# Biaxial strain in the (10-10) plane required for a specified minimum direct gap in WO3 (P6/mmm)

The task is to determine the biaxial strain in the (10-10) plane that brings the minimum direct gap of WO3 (P6/mmm) to 1.317 eV within 0.004 eV. All runs use PBEsol in Quantum ESPRESSO. Only the settings -3, -2, -1 and 0 % can be run.

The search starts at 0 %, which gives 1.367 eV. First run at an extreme setting: value too high. Remaining settings are all on one side. Next run: −2 %, result 1.316 eV. This is within tolerance of the target, and the search ends.